The target is an in-plane stress of −8.380 GPa for YB2 (P6/mmm), within 0.800 GPa, and the setting to find is the biaxial strain in the (0001) plane. The runs used r2SCAN in VASP. Settings other than -2, -1, +1 and +2 % cannot be run.

The first setting is −1 %. The result is −4.025 GPa.

The value so far is too high. Since more stretching needs more tensile stress, the next run was −2 %, which gave −8.178 GPa.

That is within the tolerance of the target, so the search ends here.